The target is a band gap of 6.61 eV with a tolerance of 0.10 eV, among 11 crystals of space group R3. Calculations use HSE06 in VASP 6.6.1, one candidate at a time. The crystal structures had been relaxed with LDA before these calculations. The table lists the known mean atomic mass of every candidate.

```
candidate  mean atomic mass (u)
MgZnSn2O6                 42.31
MgZnGe2O6                 33.09
MgZnSi2O6                 24.18
AlGa2InS6                 47.36
YSc2AlO6                  30.18
Sc2AlBiO6                 42.19
AlIn3O6                   46.74
TiPbBi2O6                 76.90
SrSc2TiO6                 32.14
ScAlGa2O6                 30.74
ScAl2GaO6                 26.46
```

Earlier calculations on crystals of space group R3 show mean atomic masses and band gaps mostly moving in opposite directions: a higher mean atomic mass tends to come with a smaller band gap. The search relies on this. We begin with TiPbBi2O6. Its band gap comes out as 2.90 eV. The result lies below the target. A crystal with a lower mean atomic mass comes next, MgZnSn2O6 (42.31 u), and gives 3.89 eV. Since the value falls short of the target, we pick MgZnSi2O6, with a lower mean atomic mass of 24.18 u. Its result is 6.93 eV. A straight line through the last two results puts the target at a mean atomic mass of about 26.09 u. Of the remaining candidates, ScAl2GaO6 comes nearest (26.46 u) and gives 6.61 eV. That matches the target of 6.61 eV, and the search among the crystals stops here.